# A hunt through crystals that contain germanium for a given volume per atom

Among 8 crystals that contain germanium, we search for one with a volume per atom of 11.6 Å³, within 0.7 Å³, calculating each candidate in turn with PBE in the unnamed code.

The following table gives the known mean atomic mass of each candidate.

\begin{tabular}{lr}
\hline
candidate & mean atomic mass (u) \\
\hline
Mg4SiGeSn2O12 (R3) & 31.37 \\
Mg2WGeO6 (R3) & 40.11 \\
Ge2Se3S (C2) & 69.04 \\
Hg2GeSe4 (I-4) & 112.81 \\
Ni3PtSi2Ge2 (Pm) & 71.57 \\
NiPdSiGe (Pmn2\_1) & 66.46 \\
Ge3N4 (Fd-3m) & 39.13 \\
GaAuGeSe4 (I-4) & 93.60 \\
\hline
\end{tabular}

Earlier results for crystals that contain germanium show that those with a higher mean atomic mass mostly have a larger volume per atom as well. This trend guides the choice of candidates.

NiPdSiGe goes first, with a volume per atom of 14.5 Å³.

To bring the value down, we try Ge3N4, with a mean atomic mass of 39.13 u, which is lower. It returns 10.3 Å³.

Drawing a straight line through the latest two points, we expect the target at a mean atomic mass of about 47.59 u. Mg2WGeO6, with 40.11 u, is the nearest choice and returns 11.4 Å³.

With that, the search finds its crystal and ends.